Selection of a candidate from crystals of space group I-4m2 that contain oxygen on the basis of band gap

The aim of this search is to identify, among 11 crystals of space group I-4m2 that contain oxygen, one whose band gap equals 3.02 eV to within 0.10 eV. Each candidate was calculated individually with VASP 6.6.1 at the PBEsol level. The formation energy of each candidate, as known from earlier calculations, is listed in the table below.

| candidate | formation energy (eV/atom) |
|---|---|
| TaNbB2O8 | -2.77 |
| Li2FeCuO4 | -1.42 |
| TiSnO4 | -2.39 |
| ZrTeO | -1.16 |
| TaVBi2O8 | -2.10 |
| Li2FeCoO4 | -1.54 |
| Mg3Cd2O5 | -2.00 |
| LiLaV2O7 | -2.70 |
| Ti2SiGeO8 | -2.61 |
| SiGeO4 | -2.21 |
| ScNbSi2O8 | -3.01 |

The choice of the next candidate draws on earlier results for crystals of space group I-4m2 that contain oxygen, in which a higher formation energy was mostly accompanied by a smaller band gap.

The first candidate is Ti2SiGeO8, for which the band gap comes out at 2.75 eV. This is too low, so a crystal with a lower formation energy was chosen next: LiLaV2O7, with a formation energy of -2.70 eV/atom. It gives 0.27 eV. The result for LiLaV2O7 moved away from the target, contrary to the rule of thumb, so the formation energy is evidently not the only factor. Since the result is too low, a candidate with a lower formation energy was selected, namely ScNbSi2O8 (-3.01 eV/atom), which gives 2.97 eV. The search thus ends with this crystal, whose value agrees with the target of 3.02 eV within the tolerance.